A crystal with a density of states near the Fermi level of 0.424 states/eV per atom, within 0.030 states/eV per atom, was searched for among 12 films that contain hafnium. To this end, the density of states near the Fermi level was computed with the unnamed code, using r2SCAN, for one candidate at a time. Earlier calculations provide the mean nearest-neighbour distance for every candidate. These values are given below.

| candidate | crystal structure | film | mean nearest-neighbour distance (Å) |
|---|---|---|---|
| Hf13Ti2Si10(101) | – | 8 Å, Ti at the surface | 2.5880 |
| ZrHfTiN3(010) | Imm2 | 8.9 Å | 2.1345 |
| HfNb2VC4(11-20) | R3m | 6.3 Å | 2.0555 |
| HfTi2CN2(110) | I4/mmm | 4.4 Å | 2.0887 |
| LiHf2Cd(110) | – | 9 Å, Li at the surface | 2.9224 |
| HfTa2Si6(001) | C222 | 19.9 Å | 2.5829 |
| Zr3HfN4(100) | Imm2 | 4.7 Å | 2.1123 |
| HfRh3(111) | Cu3Au type | 9.0 Å | 2.6835 |
| HfTiSi3Ge(100) | C2 | 6.4 Å | 2.5799 |
| Hf2TiC3(001) | I4/mmm | 13.5 Å | 2.1907 |
| HfTa2C3(001) | Immm | 19.2 Å | 2.2194 |
| HfNi2Si2(100) | I4/mmm | 7.4 Å | 2.3367 |

Candidates were selected with the help of earlier results for films that contain hafnium, which show that a larger mean nearest-neighbour distance mostly coincides with a higher density of states near the Fermi level.

1. For HfTi2CN2(110), the first candidate, the density of states near the Fermi level was calculated as 0.466 states/eV per atom.
2. This result is too high, so a crystal with a smaller mean nearest-neighbour distance was chosen next: HfNb2VC4(11-20), whose mean nearest-neighbour distance is 2.0555 Å. It gave 0.421 states/eV per atom.

This crystal is therefore the one that was sought, and the search was ended.